Finding the biaxial strain in the (0001) plane that gives S (P3_221) the wanted band gap

We look for the biaxial strain in the (0001) plane that gives S (P3_221) a band gap of 2.256 eV, within 0.010 eV. Each run is an r2SCAN+D3(BJ) calculation in VASP. Only the settings -0.75, 0, +0.75 and +1.5 % can be used for the runs.

Run 1 is at +1.5 %. We get 2.306 eV. The first setting was at the edge of the range. Its result is too high. The remaining settings all lie on one side of it. Next comes 0 %, which gives 2.228 eV. From the last two runs, a straight line points to about +0.54 %. We use +0.75 %, the nearest available setting. The result is 2.276 eV. No setting meets the tolerance. The neighbouring settings 0 % and +0.75 % give results on either side of 2.256 eV. The better of the two is +0.75 %, at 2.276 eV. Linear interpolation puts the target near +0.44 %.

For reference, the table below lists the runs in the order in which they were carried out.

```json
[
  {"strain (%)": 1.5, "band gap (eV)": 2.306},
  {"strain (%)": 0, "band gap (eV)": 2.228},
  {"strain (%)": 0.75, "band gap (eV)": 2.276}
]
```